At which biaxial strain in the (001) plane does the volume per atom of CuRh2Sn (Heusler) reach 15.457 Å³, within 0.020 Å³? Calculations with PBE in VASP answer this. The available settings are 0, +1.2, +2.4 and +3.6 %, and no others.

Start at 0 %. The result is 15.025 Å³. At this point the value is too low. The next setting follows from a known fact: stretching a crystal usually gives it more volume. So we take +1.2 %. This gives 15.145 Å³.

From the last two runs, a straight line puts the target at about +4.3 %. The nearest setting is +3.6 %. There we get 15.450 Å³. The value lies within the tolerance, so we stop.